## Reaching a target density in Sr3Ru2O7 (I4/mmm) by varying the biaxial strain in the (001) plane

The question: at which biaxial strain in the (001) plane does the density of Sr3Ru2O7 (I4/mmm) reach 5.96 g/cm³, within 0.01 g/cm³? Calculations with MACE-MPA-0 in MACE 0.3.16 answer it. Only the settings -2.4, -1.6, -0.8 and 0 % are open to us.

The starting point is 0 %. There the value is 5.91 g/cm³. So far the value is too low. We know that stretching a crystal usually lowers its density. The search therefore moves to −1.6 %. The result is 6.00 g/cm³. A straight line through the last two runs reaches the target at about −0.89 %. The nearest available setting is −0.8 %. It gives 5.96 g/cm³. That result is close enough to the target of 5.96 g/cm³. The search stops here.